Which of 10 crystals that contain mercury has an elastic constant C12 of 29.8 GPa, within 0.3 GPa? We calculate the elastic constant C12 with Stillinger-Weber in LAMMPS, one candidate at a time. For each candidate, the volume per atom is available from earlier calculations:

```
candidate          volume per atom (Å³)
ZnHg2Se3 (I-4m2)                   26.2
Zn2HgTe3 (P6_3mc)                  30.0
Zn2CdHgS4 (P3m1)                   22.2
Hg4Se3S (P3m1)                     27.3
Hg6Te2Se3S (P3m1)                  29.3
ZnHg7Te5Se3 (R3m)                  30.8
Hg4Te3Se (P-4m2)                   32.3
ZnCd2HgSe4 (P3m1)                  26.4
Zn3HgTe4 (P3m1)                    29.6
Hg3Te2S (P3m1)                     30.5
```

For crystals that contain mercury, earlier results suggest that the elastic constant C12 is mostly lower where the volume per atom is larger. We use this as a guide.

Starting with Hg3Te2S, we obtain 38.5 GPa. The value is too high. Hg4Te3Se, whose volume per atom is larger at 32.3 Å³, comes next and gives 29.8 GPa. That is within the tolerance, so the search ends with this crystal.